# Finding the strain along [1-100] under uniaxial stress at which In4SiGe3O14 (R-3m) reaches a given volume per atom

The question is at which strain along [1-100] under uniaxial stress the volume per atom of In4SiGe3O14 (R-3m) reaches 10.59 Å³, within 0.01 Å³. I answered it with PET-OMat-S calculations in UPET. We can only run the calculations at -3, -2, -1 and 0 %.

The first setting is 0 %. The result is 10.69 Å³. The value so far is too high. Since stretching a crystal usually gives it more volume, the next run was -1 %, which gave 10.65 Å³. The value moved toward the target but did not reach it. At -2 %, further along, it is 10.62 Å³. Drawing a straight line through the last two results puts the target near -3.0 %. I ran the nearest setting, -3 %, and got 10.59 Å³. That is close enough to 10.59 Å³, so no further runs are needed.